ScTaB4 (Pmmm): finding the share of B replaced by P that gives the wanted distance to the site's neighbours

The question here is which share of B replaced by P brings the distance to the site's neighbours of ScTaB4 (Pmmm) to 1.928 Å, within 0.003 Å. I ran MACE-MPA-0 in MACE to find it. The available runs cover 0, 6.25, 12.5 and 25 % and nothing in between.

Starting at 6.25 %, I obtain 1.922 Å. The result lies below the target. I do not yet know which way to go, so I try 12.5 %, which gives 1.929 Å. That is within the tolerance, so I ended the search here after two runs.